The aim is to identify, from 9 films that contain cadmium, a crystal whose ionisation energy equals 5.318 eV with a tolerance of 0.090 eV. Candidates are calculated one after another with r2SCAN in VASP. For each candidate, the mean nearest-neighbour distance is already available from earlier calculations and is reported below.

```
candidate        crystal structure    film  mean nearest-neighbour distance (Å)
V2CdO6(010)                   C2/m   3.6 Å                                1.744
Zn2CdS3(110)                Cmc2_1   5.8 Å                                2.308
Cd3SeS2(010)                  Imm2  12.6 Å                                2.524
CaCd2P2(11-20)               P-3m1   8.5 Å                                2.659
Cd2HgTe2S(010)                Imm2   4.5 Å                                2.632
CdPbTeSe(11-20)                R3m   4.3 Å                                2.700
HgCdTe2(11-20)                 R3m   9.4 Å                                2.784
CdSeO4(100)                 Pmn2_1   6.6 Å                                1.747
Cd2SeS(100)                 Pmn2_1   8.6 Å                                2.525
```

Among films that contain cadmium, previous calculations show that a larger mean nearest-neighbour distance generally accompanies a lower ionisation energy. The selection is informed by this correlation. The initial calculation, for CdSeO4(100), returns an ionisation energy of 8.203 eV. As this exceeds the target, a crystal with a larger mean nearest-neighbour distance is chosen next: CdPbTeSe(11-20), with 2.700 Å, which gives 5.324 eV. Agreement with 5.318 eV is achieved within the tolerance, identifying this crystal as the one sought.